HgTe (zinc blende): locating a target mean nearest-neighbour distance as a function of biaxial strain in the (110) plane

For HgTe (zinc blende), the biaxial strain in the (110) plane yielding a mean nearest-neighbour distance of 2.843 Å to within 0.002 Å is sought. PET-MAD-S 1.6 calculations with UPET are used for this purpose. Only the settings -3, -2, -1 and 0 % were accessible to the calculations.

A value of 2.849 Å results from the initial calculation at 0 %. Because stretching a crystal usually moves its atoms apart and the current value was too high, -2 % was chosen for the next run, giving 2.828 Å.

From a straight line through the two most recent results, the target is expected at about -0.6 %. At -1 %, the nearest available setting, 2.839 Å is obtained. No setting meets the tolerance. The neighbouring settings -1 % and 0 % give results either side of the target of 2.843 Å, but neither lies close enough. The nearer is -1 %, with 2.839 Å, and a straight line between the two results reaches 2.843 Å at about -0.6 %.